# Search over share of Ta replaced by Nb for a given mean nearest-neighbour distance of TaCr2 (P6_3/mmc)

The question is at which share of Ta replaced by Nb the mean nearest-neighbour distance of TaCr2 (P6_3/mmc) comes to 2.570 Å, within 0.001 Å. The runs use MACE-MPA-0 in MACE. Calculations can be done at 0, 25, 50, 75 and 100 % and at no other setting.

The search starts at 0 %. The result is 2.560 Å.

Run 1 was at an end of the available range. The value was too low. The search continues on the one remaining side. Setting 25 % gives 2.565 Å.

The last two runs define a straight line. It meets the target near 50 %. The closest setting is 50 %, which gives 2.570 Å.

This matches 2.570 Å within the tolerance. The search stops after three runs.